Among 16 crystals that contain scandium, one is sought whose shear modulus equals 41.9 GPa to within 2.0 GPa. Candidates are calculated one by one with r2SCAN in GPAW 26.7.0. The mean nearest-neighbour distance of each candidate is known from earlier calculations and is listed below.

| candidate | mean nearest-neighbour distance (Å) |
|---|---|
| ScNiBi (half-Heusler) | 2.689 |
| LiScRhSb (F-43m) | 2.781 |
| ScAg (CsCl type) | 2.959 |
| ScAuSn (half-Heusler) | 2.801 |
| Li3Sc (Cu3Au type) | 3.131 |
| ScCd (CsCl type) | 3.049 |
| LaScAl4 (F-43m) | 2.943 |
| Sc3TlC (Pm-3m) | 2.456 |
| Sc2ZnPd (Heusler) | 2.872 |
| ScRu (CsCl type) | 2.769 |
| ScCu (CsCl type) | 2.807 |
| ScPtSb (half-Heusler) | 2.752 |
| ScCo (CsCl type) | 2.688 |
| SrScGeH (P-6m2) | 2.472 |
| ScInN2 (P4/mmm) | 2.286 |
| LiSc2Rh (Heusler) | 2.839 |

In earlier results for crystals that contain scandium, the mean nearest-neighbour distance and the shear modulus mostly move in opposite directions: a larger mean nearest-neighbour distance comes with a lower shear modulus. The search uses this.

Starting with ScRu, the result is 55.8 GPa.

The value lies above the target. Next comes Sc2ZnPd, which has a larger mean nearest-neighbour distance, namely 2.872 Å, and gives 41.7 GPa.

This is the crystal sought. The search ends after two runs.